Searching crystals that contain antimony for a given volume per atom

I look for a volume per atom of 32.054 Å³, within 0.600 Å³, among 11 crystals that contain antimony. The calculations are done with WC in GPAW, one crystal at a time. For every candidate the mean atomic mass is known in advance, as the following table shows.

| candidate | structure | mean atomic mass (u) |
|---|---|---|
| Nb3Sb | Pm-3n | 100.12 |
| Al3GaSb2As2 | P-4m2 | 68.00 |
| GaInSbP | P3m1 | 84.32 |
| Li2AgSb | Cmcm | 60.88 |
| Ga2SbP | P4/mmm | 73.05 |
| KMgSb | P4/nmm | 61.72 |
| Mg3Sb2 | P-3m1 | 63.29 |
| GaIn2Sb3 | Imm2 | 110.77 |
| ScSbO4 | Cmmm | 38.45 |
| Al2SbP | P4/mmm | 51.67 |
| K2Hg2BiSb | P-6m2 | 135.02 |

Earlier results tell me that, for crystals that contain antimony, the volume per atom mostly follows the mean atomic mass. This guides which candidate I try next.

My first choice is Nb3Sb, with a result of 17.967 Å³. Too low, then. I move to K2Hg2BiSb, whose mean atomic mass is higher at 135.02 u, and get 35.246 Å³. The result is too high. The next candidate should have a lower mean atomic mass, so I take GaIn2Sb3, with 110.77 u, and obtain 32.378 Å³. This is close enough to the target of 32.054 Å³, so I stop here with this crystal after three runs.